The aim is to find the biaxial strain in the (0001) plane at which CaCuP (P6_3/mmc) has a volume per atom of 17.728 Å³, to within 0.030 Å³. The runs use PBEsol in VASP. Only a fixed set of settings can be run here: -1.5, -0.75, 0, +0.75 and +1.5 %.

A first run at 0 % comes out at 17.896 Å³.

We are too high at the moment. Since stretching a crystal usually gives it more volume, -0.75 % is the sensible next step. It comes out at 17.735 Å³. That matches 17.728 Å³ within the tolerance, so no more runs are needed.